Runs with CHGNet 0.3.0+D3(BJ) in the chgnet package were used to locate the strain along [11-20] under uniaxial stress at which the volume per atom of WSeS (P-3m1) equals 18.63 Å³ to within 0.01 Å³. Runs are restricted to the following settings: -1.5, -0.75, 0, +0.75 and +1.5 %.

I started at 0 %, which gives 18.72 Å³.

So far the value is too high. The next setting follows from the fact that stretching a crystal usually gives it more volume, which points to -0.75 %. Its result is 18.67 Å³.

From the last two runs, a linear estimate lands at about -1.35 %. At -1.5 %, the closest setting available, the result is 18.63 Å³.

That is within the tolerance, so the search stops here.

Below is each run in turn, in the same order as in the text above.

| strain (%) | volume per atom (Å³) |
|---|---|
| 0 | 18.72 |
| -0.75 | 18.67 |
| -1.5 | 18.63 |